This memo tracks a search: for Ra (bcc), what thickness of a film with (110) faces brings the mean nearest-neighbour distance to 4.509 Å within 0.002 Å? Each run uses r2SCAN in VASP. The settings available for runs are 7.2, 10.7, 14.3 and 17.9 Å, and only those.

Our first run is at 17.9 Å. It comes out at 4.514 Å. Too high at the very first setting, which was already at the edge of the range. So the search can only continue on one side, and 10.7 Å is the next stop. It returns 4.496 Å. Since 10.7 Å and 17.9 Å bracket the target, we try 14.3 Å, which sits between them, and get 4.509 Å. The search ends here, since this is within the tolerance. Total: three runs.